Task: find, among 11 crystals of space group I-4m2 that contain oxygen, a crystal whose maximum zone-centre phonon frequency without LO shift is 987.47 cm⁻¹ (tolerance 10.00 cm⁻¹). Method: SevenNet-l3i5, program: SevenNet 0.13.0, one candidate per run.

Previous calculations provide the bulk modulus of all candidates. They are collected in the following table.

```
candidate   bulk modulus (GPa)
LuTaSi2O8                220.0
HfGeO4                   166.9
ScTaO4                   173.3
LuNbSiGeO8               204.5
Zr2TiSiO8                194.9
VGaSi2O8                 218.3
HfNbO4                   174.9
TiSi2SnO8                216.6
Hf2SiSnO8                195.5
ZrSi2SnO8                194.3
ZrNbSi2O8                207.7
```

Among crystals of space group I-4m2 that contain oxygen, a higher bulk modulus has mostly gone with a higher maximum zone-centre phonon frequency without LO shift in earlier results. The search uses this as a guide.

1. The first candidate is HfGeO4. Its maximum zone-centre phonon frequency without LO shift comes out at 698.73 cm⁻¹.
2. Since the value is below the target, we move to a higher bulk modulus and take Hf2SiSnO8, whose bulk modulus is 195.5 GPa. The result is 912.47 cm⁻¹.
3. The linear estimate from the last two results is a bulk modulus of about 205.5 GPa. The closest remaining candidate is LuNbSiGeO8, at 204.5 GPa, which gives 987.07 cm⁻¹.

This is the crystal that was looked for. The search took three runs.